A wanted surface energy among films with (001) faces that contain germanium

Among 11 films with (001) faces that contain germanium, the one with a surface energy of 1.84 J/m², within 0.05 J/m², is sought. The surface energy is calculated for one candidate at a time, with PBE in VASP 6.6.1. Values of mean nearest-neighbour distance from earlier calculations are available for all candidates. They are shown here.

```
candidate         crystal structure    film  mean nearest-neighbour distance (Å)
CrMoSiGe(001)                  P2_1  14.5 Å                                 2.44
Ga2Ge2O7(001)                  C2/c   4.6 Å                                 1.77
TiTa2Si4Ge2(001)               C222  20.1 Å                                 2.60
GeSnO4(001)                  I4_1/a   5.5 Å                                 1.85
CoNiSiGe(001)                  P2_1   9.2 Å                                 2.34
W2Si3Ge(001)                   Imma  12.0 Å                                 2.58
NbIrGe(001)                    Pnma   7.5 Å                                 2.55
TiSiGe(001)                    C2/c   6.5 Å                                 2.57
MnGe(001)                     P2_13   7.1 Å                                 2.45
NiGe(001)                      Pnma   8.8 Å                                 2.37
NiPd2IrGe2(001)               P-4m2  19.3 Å                                 2.48
```

For films with (001) faces that contain germanium, earlier results indicate that mean nearest-neighbour distance and surface energy mostly rise together. The candidates are chosen with this in mind. The first choice is CoNiSiGe(001), with a result of 0.98 J/m². The value is too low. The next candidate, TiTa2Si4Ge2(001), has a larger mean nearest-neighbour distance (2.60 Å). For it, 2.42 J/m² is obtained. By a linear estimate, a mean nearest-neighbour distance of about 2.50 Å is needed. The closest remaining candidate is NiPd2IrGe2(001) (2.48 Å). The result is 1.16 J/m². A linear estimate points to a mean nearest-neighbour distance of about 2.54 Å. Among the remaining crystals, NbIrGe(001) is closest (2.55 Å). For it, 2.20 J/m² is found. Among the untried candidates, none has a mean nearest-neighbour distance between 2.48 Å and 2.55 Å. This interval is where the wanted crystal is expected, given the results so far and the search rule. The search is therefore ended without a hit. The closest value was 2.20 J/m², for NbIrGe(001).